At what share of Si replaced by Ge does the lattice parameter a of ZrTiSi2 (Pmn2_1) reach 3.6655 Å, to within 0.0010 Å? We answer this with calculations using LDA in CP2K. It should be borne in mind that the computations are limited to 0, 6.25, 12.5 and 25 %.

The first run, at 0 %, gives 3.6620 Å.

With the first run made at a limit of the range and its value too low, settings on only one side are left for consideration. 12.5 % is selected next. The result is 3.6744 Å.

A linear estimate from the last two runs puts the target at roughly 3.5 %. The nearest setting we can use is 6.25 %, and there the result is 3.6657 Å.

We are within the tolerance, so the search is complete.